Finding the thickness of a film with (0001) faces at which Ag (hcp) reaches a given work function

Using WC in PySCF 2.15.1, we search for the thickness of a film with (0001) faces at which the work function of Ag (hcp) lies within 0.005 eV of 4.613 eV. The calculations were done on structures relaxed beforehand with a separate method, PBE. In this exercise the calculations can be carried out only at the settings 4.8, 7.2, 9.6 and 12 Å, so the answer must be chosen from among these values.

Our first run is made at 12 Å, and it gives 4.589 eV.

The value from the first run, made at an extreme setting, is too low. Because no setting lies further out on that side, the search must turn toward the others, and the next run, with 9.6 Å, gives 4.615 eV. Since this is close enough to the target of 4.613 eV, no further runs are needed.